Question: at which biaxial strain in the (11-20) plane does the mean nearest-neighbour distance of Mg2ZnCdO4 (P3m1) reach 2.023 Å, within 0.002 Å? Calculations with PET-OMat-S in UPET answer it. Runs are available only at -2, -1, 0, +1 and +2 %.

At 0 %, the first run gives 2.015 Å.
The value so far is too low. Since stretching a crystal usually moves its atoms apart, the next setting is +2 %. It gives 2.032 Å.
The last two runs, joined by a straight line, point to about +0.9 %. The closest available setting is +1 %, which gives 2.023 Å.
This is within the tolerance. The search ends.